# Search among crystals of space group P1 for a given volume per atom

The task is to find which of 16 crystals of space group P1 has a volume per atom of 19.1 Å³, within 0.8 Å³. The volume per atom is calculated for one candidate at a time with r2SCAN in VASP. As a guide, the mean atomic mass of each candidate is tabulated below.

```
candidate       mean atomic mass (u)
CuInS2                            61
La3Y3TaNbO14                      54
Al6GaBP8                          31
Zn4Sn4SbP7                        67
ZnCd3Si2Ge2O12                    40
HfSi2GeO8                         36
Ag4SiGeS6                         60
TaNbP2                            84
Al5Ga3Sb7As                       79
CdAg2SnSe2S2                      84
ZnCu2GeS4                         49
Ga4In2SbAs3P2                     76
Hf2Sn2Te3Se4S                    110
Mg3Zn2Cd5Se4S6                    64
SiSn3Se7S                         81
Al7GaP4N4                         27
```

In earlier work on crystals of space group P1, crystals with a higher mean atomic mass have mostly shown a larger volume per atom. The next candidate is chosen with this in mind. First, Mg3Zn2Cd5Se4S6 was calculated, giving 24.5 Å³. Too high. Following the rule of thumb, ZnCu2GeS4 was chosen next for its lower mean atomic mass of 49 u, and it gave 18.5 Å³. The result for ZnCu2GeS4, 18.5 Å³, meets the target. It was found after two runs.